The question is at what pressure the mean nearest-neighbour distance of LiHfTiBiO6 (F-43m) equals 2.0771 Å, give or take 0.0020 Å. Each run is a PBEsol calculation in VASP 6.6.1. Keep in mind that runs are restricted to 0, 3, 6, 9 and 12 GPa.

A first run at 12 GPa comes out at 2.0667 Å. So far the result is too low. We know that pressure usually brings the atoms closer together. That points to 6 GPa, which gives 2.0856 Å.

A linear estimate from the last two points puts the target near 8.7 GPa. We run the closest available setting, 9 GPa, and get 2.0759 Å. With 2.0759 Å at 9 GPa, the target is met after three runs.